Which of 8 crystals of three elements has a maximum zone-centre phonon frequency without LO shift of 824.84 cm⁻¹, within 20.00 cm⁻¹? Calculations with MACE-MPA-0 in MACE are run for one candidate at a time. The starting point is the volume per atom of each candidate, taken from earlier calculations. The table lists them.

```
candidate  structure  volume per atom (Å³)
Ga6AsN5         P3m1                  13.1
Cd2AsI         P-6m2                  28.5
Tl3BrCl2       P-6m2                  36.5
Ta3W3N4         P4mm                  11.7
HfGe3O8         Immm                  10.5
Ga3ClO4       P4/mmm                  12.2
ZrVN2         P4/mmm                  10.8
TaWGe2        P4/mmm                  17.1
```

In crystals of three elements, the maximum zone-centre phonon frequency without LO shift and the volume per atom have mostly varied in opposite directions in earlier results. The search relies on this tendency when choosing candidates. The calculation begins with Cd2AsI and yields 133.20 cm⁻¹. The target lies above this value. The next crystal should have a smaller volume per atom, and HfGe3O8, at 10.5 Å³, is chosen. Its result is 821.51 cm⁻¹. It meets the target of 824.84 cm⁻¹ within the tolerance. The search ends after two runs.